**Search over uniaxial strain along z for a chosen shortest interatomic distance of Cu3SbS4 (I-42m)**

This entry records a search over uniaxial strain along z for Cu3SbS4 (I-42m). The target is a shortest interatomic distance of 2.266 Å, within 0.001 Å, and each run is a PBEsol calculation in the unnamed code. The available runs cover 0, +0.75, +1.5, +2.25 and +3 % and nothing in between.

The run at 0 % comes out at 2.260 Å. At this point the value was too low, and it is known that stretching a crystal usually moves its atoms apart. Following that, I tried +0.75 %, which gave 2.266 Å. This lies close enough to the target of 2.266 Å, and I stopped after two runs.